InSe (P6_3/mmc): setting the maximum zone-centre phonon frequency without LO shift by changing the pressure

This search looks for the pressure at which the maximum zone-centre phonon frequency without LO shift of InSe (P6_3/mmc) comes to 239.1 cm⁻¹, within 0.5 cm⁻¹. Each run uses LDA in SIESTA. Only the values 0, 0.5, 1 and 2 GPa can be sampled in the calculations.

The starting point is 0 GPa. It gives 234.6 cm⁻¹.

Run one used the outermost setting, and the value came out too low. The remaining settings are all on one side. The search moved to 1 GPa. This run gave 239.4 cm⁻¹.

This meets the target of 239.1 cm⁻¹ within the tolerance. The search ends.

By interpolation, the value would be exactly 239.1 cm⁻¹ at about 0.937 GPa.